### Searching crystals that contain nitrogen for a target band gap

Our goal is a band gap of 0.837 eV, within 0.200 eV, among 15 crystals that contain nitrogen. We run RPBE in GPAW 26.7.0 on one candidate at a time. Structure relaxation was done beforehand, using PBEsol. The table below lists the mean atomic mass of each candidate, which is already known.

```
candidate	mean atomic mass (u)
Ti3Si3N8 (P-6)	24.3
In2PN (P3m1)	68.7
CsCNO (Pnma)	43.7
AlN (P6_3/mmc)	20.5
Sc3GaIn2N6 (Pm)	43.2
Si3N4 (P31c)	20.0
Mg4Hf2SiGeN8 (P1)	41.7
Pt2BrN (P-4m2)	121.0
ScAlN2 (R-3m)	25.0
Ta2N (P-31m)	125.3
ZrVCN (P3m1)	42.0
HfTi3C2N2 (Pmm2)	46.8
Al6PN5 (P3m1)	21.9
Sc2InN3 (C2/m)	41.1
AlGaAsN (P3m1)	46.4
```

Among crystals that contain nitrogen, a higher mean atomic mass mostly goes with a smaller band gap, according to earlier results. That helps us decide which candidate to try.

We start with HfTi3C2N2, which gives 0.000 eV.

Since the result is too low, the next candidate should have a lower mean atomic mass. We take ScAlN2 (25.0 u) and get 0.789 eV.

Its value is close enough to 0.837 eV, which makes it the crystal we wanted. The search took two runs.